Search among crystals that contain nickel for a target volume per atom

The task is to find, among 9 crystals that contain nickel, one with a volume per atom of 18.634 Å³ within 0.500 Å³. The volume per atom is calculated with PBE in the unnamed plane-wave code, candidate by candidate.

Known mean atomic masses of the candidates:

<table>
<tr><th>candidate</th><th>structure</th><th>mean atomic mass (u)</th></tr>
<tr><td>Ni3PtSi4</td><td>Pmc2_1</td><td>60.44</td></tr>
<tr><td>La2ZnNiSb4</td><td>P-4m2</td><td>111.12</td></tr>
<tr><td>Rb2NiTe2</td><td>Immm</td><td>96.97</td></tr>
<tr><td>NiCu2S3</td><td>P-6m2</td><td>46.99</td></tr>
<tr><td>Co3Ni2Pd2</td><td>R3m</td><td>72.43</td></tr>
<tr><td>NiPdSi4Ge2</td><td>Pm</td><td>52.84</td></tr>
<tr><td>Co2NiSi6</td><td>P-3m1</td><td>38.34</td></tr>
<tr><td>NiSi</td><td>rock salt</td><td>43.39</td></tr>
<tr><td>HfTiNi2Sn2</td><td>Pmn2_1</td><td>96.86</td></tr>
</table>

The choice is guided by earlier results for crystals that contain nickel: there, a higher mean atomic mass mostly means a larger volume per atom.

1. Starting with NiPdSi4Ge2, we obtain a volume per atom of 16.850 Å³.
2. Since the value is too low, we pick Ni3PtSi4, whose mean atomic mass is higher at 60.44 u. The result is 13.043 Å³.
3. Contrary to the rule of thumb, Ni3PtSi4 moved the result away from the target. Mean atomic mass alone does not decide it, and we go on. Since the value is too low, we pick Co3Ni2Pd2, whose mean atomic mass is higher at 72.43 u. The result is 12.375 Å³.
4. Co3Ni2Pd2 goes against the expected trend and lands further from the target, so more than mean atomic mass matters here. The search continues. Since the value is too low, we pick HfTiNi2Sn2, whose mean atomic mass is higher at 96.86 u. The result is 18.375 Å³.

That matches the target of 18.634 Å³, so this crystal is the one sought. The search ends after four runs.